**Thickness of a film with (100) faces needed for a chosen mean nearest-neighbour distance in VNi2 (Immm)**

Target: a mean nearest-neighbour distance of 2.3586 Å for VNi2 (Immm), within 0.0030 Å. Setting: thickness of a film with (100) faces. Method: MACE-MPA-0 in MACE 0.3.16. For this, the options are 3.7, 5, 6.2 and 7.5 Å, with nothing outside that list.

At 5 Å, the first result is 2.3958 Å. This is too high, and the right direction is not yet known. At 3.7 Å, the second run gives 2.3591 Å. That falls within tolerance, which finishes the search in two runs.